### Finding the pressure at which HfWMo2N4 (P2/m) reaches a target lattice parameter b

Which pressure gives HfWMo2N4 (P2/m) a lattice parameter b of 2.902 Å, within 0.001 Å? Runs with PBE in VASP are carried out until this is settled. Runs are available at 0, 2, 4, 6 and 8 GPa and at no other settings.

A first calculation is made at 0 GPa. The result is 2.922 Å. It is known that pressure usually shortens the lattice parameters. With the present value too high, the search therefore continues with 4 GPa, and the result is 2.909 Å. From the last two runs, a linear estimate gives about 6.2 GPa. The next run is made at 6 GPa, the setting closest to it, with the result 2.902 Å. With 2.902 Å at 6 GPa, the target is met.